Adjusting biaxial strain in the (001) plane to reach a specified volume per atom in BaSnO3 (cubic perovskite)

For BaSnO3 (cubic perovskite), the biaxial strain in the (001) plane is varied until the volume per atom comes to 13.988 Å³, within 0.030 Å³. The calculations use PET-MAD-S 1.6+D3(BJ) in UPET. Calculations are limited to -3, -2, -1 and 0 %.

At -1 %, the result is 13.770 Å³. Value too low. The correction follows from the fact that stretching a crystal usually gives it more volume, so 0 % is run next and gives 13.969 Å³. This is within the tolerance, and the search ends after two runs.